## Searching among crystals that contain gallium for a given band gap

Among 13 crystals that contain gallium, one with a band gap of 1.008 eV, within 0.070 eV, is sought. Candidates are calculated one at a time with PBE in VASP 6.6.1. The table lists the formation energy of each candidate from earlier calculations.

| candidate | structure | formation energy (eV/atom) |
|---|---|---|
| GaInN2 | P4/mmm | 0.267 |
| LaGaSe3 | R3c | -1.161 |
| Al2GaInSb4 | Pmm2 | -0.145 |
| ScAlGaN3 | Cmcm | -0.942 |
| GaAgB4C4 | P2/m | 0.186 |
| Al2GaIn2P5 | R3m | -0.397 |
| GaFeSb2O6 | R3 | -1.342 |
| GaPO4 | P3_121 | -2.123 |
| Sc2Al2GaInN6 | C2 | -0.875 |
| AlGaFe2F10 | C2/m | -2.555 |
| Al3Ga3Sb5P | P3m1 | -0.161 |
| GaIn3Ag3Sb | Pm | 0.040 |
| Al2Ga3AsP4 | Imm2 | -0.484 |

Earlier results for crystals that contain gallium show that those with a higher formation energy mostly have lower values of band gap. This guides the choice.

1. Calculated first, Sc2Al2GaInN6 gives 1.754 eV.
2. The value is too high, so Al2GaIn2P5 is tried next for its higher formation energy of -0.397 eV/atom. It gives 0.985 eV.

This is the crystal that was looked for, and the search ends.